# Density of NaLiNb2O6 (R3) as a function of biaxial strain in the (10-10) plane

For NaLiNb2O6 (R3), the biaxial strain in the (10-10) plane that gives a density of 4.449 g/cm³ within 0.006 g/cm³ is determined with PBE, using VASP 6.6.1. Calculations can be carried out at -1, -0.5, 0, +0.5 and +1 % and at no other settings.

The search is started at 0 %, where 4.402 g/cm³ is obtained. Because stretching a crystal usually lowers its density, and the value so far is too low, the search was moved to -0.5 %. A value of 4.432 g/cm³ was found. From a straight line through the two most recent results, the target is expected near -0.78 %. At -1 %, the closest available setting, 4.461 g/cm³ is obtained. 4.449 g/cm³ is bracketed by the results for -1 % and -0.5 %, two neighbouring settings, but neither result is within the tolerance, so no setting is found. The nearest result, 4.461 g/cm³, was obtained for -1 %. Interpolation along a straight line between the two gives about -0.79 %.